At which pressure does the density of BeCdSi2P4 (I-4) reach 3.272 g/cm³, within 0.030 g/cm³? To answer this, we ran PBE calculations in VASP. Keep in mind that results exist only at 0, 4, 8, 12 and 16 GPa.

The search begins at 4 GPa, with a result of 3.413 g/cm³. So far the result is too high. We know that pressure raises the density, so the search moves to 0 GPa. That run gives 3.267 g/cm³. It is within the tolerance, so the search is done after two runs.